**Matching a set density of states near the Fermi level within crystals of space group P4mm**

To find which of 11 crystals of space group P4mm reaches a density of states near the Fermi level of 0.84 states/eV per atom within 0.02 states/eV per atom, the density of states near the Fermi level is calculated for one candidate after another with LDA in SIESTA. Before these calculations, all structures were relaxed with rev-vdW-DF2.

Known values of mean atomic mass for the candidates:

```
candidate  mean atomic mass (u)
Fe2TeSe                   79.57
Fe2SeS                    55.68
MnGeO2                    39.89
AlInPBr                   63.17
GaInO2                    54.14
Cr2SiPbO6                 43.53
Cr2GePbO6                 47.98
CoIrSb2O6                 59.07
Cr2SnPbO6                 52.59
Fe2PBr                    55.64
InFePBr                   70.39
```

In earlier results for crystals of space group P4mm, the density of states near the Fermi level is mostly higher when the mean atomic mass is higher. This is used to choose the next candidate.

The search starts with Fe2TeSe, which gives 0.94 states/eV per atom. To bring the value down, AlInPBr is taken next, with a lower mean atomic mass of 63.17 u. It gives 0.39 states/eV per atom. The value is below the target, so InFePBr comes next. Its mean atomic mass, 70.39 u, is higher, and its result is 0.84 states/eV per atom. It matches the target of 0.84 states/eV per atom. Search complete after three runs.